Which biaxial strain in the (001) plane brings AlIn3P4 (P-43m) to the target mean nearest-neighbour distance?

This part looks for the biaxial strain in the (001) plane that gives AlIn3P4 (P-43m) a mean nearest-neighbour distance of 2.435 Å, within 0.002 Å. All runs use r2SCAN in the unnamed plane-wave code. The settings we can compute are limited to -2.4, -1.2, 0, +1.2 and +2.4 %.

The first run, at 0 %, gives 2.452 Å.

So far the result is too high. We know that stretching a crystal usually moves its atoms apart, and that points the search toward −1.2 %. The run with −1.2 % gave 2.443 Å.

From a straight line through the two latest points, the target should lie near −2.3 %. At −2.4 %, the nearest available setting, we get 2.434 Å.

That is within the tolerance, so the search stops here.